Which of 10 crystals that contain aluminium has a band gap of 3.7 eV, within 0.1 eV? I calculate the band gap with r2SCAN+D3(BJ)-ATM in the unnamed plane-wave code, one candidate at a time.

I list below the volume per atom of each candidate, as known from earlier calculations.

| candidate | volume per atom (Å³) |
|---|---|
| AlCuTe2 (I-42d) | 27.03 |
| Al2Ga4As3P3 (P1) | 21.32 |
| Al2GaIn2Sb5 (R3m) | 31.18 |
| ZnAlNO (Pca2_1) | 10.94 |
| La2YAl3O9 (P-3m1) | 10.51 |
| LaLuAl2O6 (P4/mmm) | 10.25 |
| Al2GaIn2As5 (R3m) | 24.74 |
| AlGa3As2P2 (Cm) | 21.29 |
| ScAlO3 (R3c) | 9.69 |
| Al2SeS2 (P-3m1) | 22.37 |

I chose candidates with this in mind: among crystals that contain aluminium, earlier results show that the band gap is mostly smaller where the volume per atom is larger.

My first calculation is for ZnAlNO and gives 2.8 eV. Too low, so next comes ScAlO3 with a smaller volume per atom of 9.69 Å³, giving 5.3 eV. The result is too high. I move to a larger volume per atom and try La2YAl3O9 (10.51 Å³), which gives 3.8 eV. This is the crystal I was looking for.